Which of 13 crystals that contain calcium has a minimum direct gap of 3.48 eV? A deviation of up to 0.10 eV is accepted. The minimum direct gap is computed with PBE in VASP 6.6.1, for one crystal after another. Earlier calculations provide the starting data. The table lists the formation energy for each candidate.

<table>
<tr><th>candidate</th><th>formation energy (eV/atom)</th></tr>
<tr><td>SrCaHf2O6 (I-42m)</td><td>-3.381</td></tr>
<tr><td>Ca2SbPO6 (Fm-3m)</td><td>-2.044</td></tr>
<tr><td>CaMgI2F2 (R-3m)</td><td>-1.942</td></tr>
<tr><td>Ca6BiPCl6 (P4/mmm)</td><td>-1.910</td></tr>
<tr><td>Ca2ZrHfO6 (I4/m)</td><td>-3.312</td></tr>
<tr><td>CaGaSnH (P3m1)</td><td>-0.373</td></tr>
<tr><td>CaSnS3 (R3m)</td><td>-0.777</td></tr>
<tr><td>CaZn3O4 (Cm)</td><td>-1.747</td></tr>
<tr><td>CaReH9 (P6_3/mmc)</td><td>-0.206</td></tr>
<tr><td>Ca2Bi2O5 (P2_1/c)</td><td>-1.978</td></tr>
<tr><td>Ca2NbBiO6 (I4/m)</td><td>-2.402</td></tr>
<tr><td>SrCa2F6 (I4/mmm)</td><td>-3.922</td></tr>
<tr><td>CaSc2SnO6 (R3)</td><td>-2.864</td></tr>
</table>

Earlier results for crystals that contain calcium show that those with a higher formation energy mostly have a smaller minimum direct gap. This guides the choice of candidates.

The first candidate is Ca2NbBiO6. Its minimum direct gap comes out as 2.10 eV. This result is too low. The next candidate therefore has a lower formation energy. It is Ca2ZrHfO6, with a formation energy of -3.312 eV/atom. Its result is 3.94 eV. The linear estimate through the last two points is a formation energy of about -3.084 eV/atom. No remaining candidate matches it exactly. CaSc2SnO6 is nearest, at -2.864 eV/atom, and gives 3.54 eV. The sought crystal has been found. No further candidates are checked.